The band gap of crystals of space group P4_2/nmc and the closest match to a target

A band gap of 2.7 eV, within 0.1 eV, is the target for a search among 8 crystals of space group P4_2/nmc. The calculations use PBEsol in GPAW, one candidate after another. For each candidate, the mean atomic mass is already available:

```
candidate,mean atomic mass (u)
SnO2,50.2
Ge2OF2,39.9
NaBH4,6.3
ZrSe2,83.1
Zn3P2,51.6
Hg3P2,132.7
NaGaH4,16.1
Cd3P2,79.8
```

For crystals of space group P4_2/nmc, earlier results link a higher mean atomic mass to a smaller band gap in most cases. The choice of the next candidate follows this trend.

The search starts with Cd3P2, which gives 0.0 eV. This is too low, so the next candidate has a lower mean atomic mass: Ge2OF2, at 39.9 u. It gives 2.7 eV. This crystal meets the target of 2.7 eV within the tolerance and is the one that was looked for.